I wanted one of 15 crystals of two elements with a minimum direct gap of 0.9 eV, within 0.2 eV. The candidates were calculated one by one with HSE06 in VASP 6.6.1. For the geometries, I used structures that had already been relaxed with PBE, a different method.

These are the candidates, along with their mean atomic mass, which is already known:

| candidate | structure | mean atomic mass (u) |
|---|---|---|
| SiGe3 | R3m | 61.5 |
| AlSb | wurtzite | 74.4 |
| Sn3N4 | P6_3/m | 58.9 |
| AlSb | zinc blende | 74.4 |
| TiO2 | Pbcn | 26.6 |
| HfSe2 | P4_2/nmc | 112.1 |
| MnF2 | rutile | 31.0 |
| Mg3As2 | P-3m1 | 44.6 |
| BaO | rock salt | 76.7 |
| GeF2 | Pnma | 36.9 |
| CO2 | P6_222 | 14.7 |
| GaN | rock salt | 41.9 |
| Li2O | Pn-3m | 10.0 |
| SiO2 | Fd-3m | 20.0 |
| CsBr | rock salt | 106.4 |

What helps here is that, in earlier results for crystals of two elements, a higher mean atomic mass has mostly come with a smaller minimum direct gap. So the mean atomic mass can guide which one to check. BaO comes first, at 3.4 eV. That's above the target. Next is HfSe2, whose mean atomic mass is higher at 112.1 u, and it gives 0.9 eV. It's within the tolerance, so this is the one. Total: two runs.